## Adjusting the pressure to obtain a given mean nearest-neighbour distance in AlCuO2 (R-3m)

To find the pressure for which the mean nearest-neighbour distance of AlCuO2 (R-3m) is 1.850 Å (within 0.001 Å), I ran a series of PET-OMAD-S calculations in UPET 0.3.1. Only 0, 2, 4, 6 and 8 GPa can be used as settings.

Starting at 0 GPa, I obtain 1.867 Å. I found the value to be too high. As pressure usually brings the atoms closer together, the next setting to try was 4 GPa, and it gave 1.856 Å. A linear estimate from the last two points gives about 6.2 GPa, so I chose the nearest available setting, 6 GPa. This yields 1.851 Å. That is close enough to the target of 1.850 Å, and no further runs were needed.

I summarize every run from this section in the following table, in the order in which it was made.

\begin{tabular}{lr}
\hline
pressure (GPa) & mean nearest-neighbour distance (Å) \\
\hline
0 & 1.867 \\
4 & 1.856 \\
6 & 1.851 \\
\hline
\end{tabular}